Matching a target maximum zone-centre phonon frequency without LO shift among crystals that contain barium

Which of 13 crystals that contain barium has a maximum zone-centre phonon frequency without LO shift of 255.2 cm⁻¹, within 20.0 cm⁻¹? The maximum zone-centre phonon frequency without LO shift is calculated with SevenNet-0 in SevenNet, one candidate at a time. For each candidate, the volume per atom is already available from earlier work. The table lists them.

| candidate | volume per atom (Å³) |
|---|---|
| Ba3Zr2HfO9 (P4/mmm) | 15.2 |
| Ba2NiMoO6 (Fm-3m) | 13.7 |
| Ba6SnPbO2 (Fm-3m) | 34.0 |
| Ba3Mg2HgB3O9F3 (R3) | 14.7 |
| BaSi2 (P4_332) | 25.8 |
| Ba2LiRuO6 (Fm-3m) | 13.6 |
| BaAl2SnO6 (Imm2) | 11.5 |
| BaSr2Hf3O9 (P4/mmm) | 14.4 |
| BaCuOF (P4/nmm) | 16.3 |
| Ba2ZnS3 (P-6) | 37.7 |
| Ba2GeTe3 (P-3m1) | 37.6 |
| Ba2CoReO6 (Fm-3m) | 13.8 |
| Ba3ZrHf2O9 (P4/mmm) | 15.0 |

For crystals that contain barium, earlier results suggest that volume per atom and maximum zone-centre phonon frequency without LO shift move in opposite directions: a larger volume per atom usually means a lower maximum zone-centre phonon frequency without LO shift. This is how the candidates are chosen.

First calculated: Ba3Zr2HfO9, giving 718.1 cm⁻¹. Since the value lies above the target, we take BaSi2, whose volume per atom is larger at 25.8 Å³. Its result is 263.6 cm⁻¹. Since this lies within the tolerance, the search ends with this crystal.